### The pressure required for a chosen lattice parameter a in LaZn2 (Imma)

The lattice parameter a of LaZn2 (Imma) depends on the pressure. We seek the setting that gives 4.705 Å, within 0.005 Å, using calculations with SevenNet-l3i5 in SevenNet 0.13.0. Only the settings 0, 2, 4 and 6 GPa may be used for runs. Intermediate values are not accessible.

We begin at 4 GPa, which yields 4.644 Å. Because pressure usually shortens the lattice parameters, a result that is too low tells us on which side of the current setting to look. The next run uses 0 GPa and yields 4.706 Å. The result is within the tolerance, so the target of 4.705 Å is met and no further runs are needed.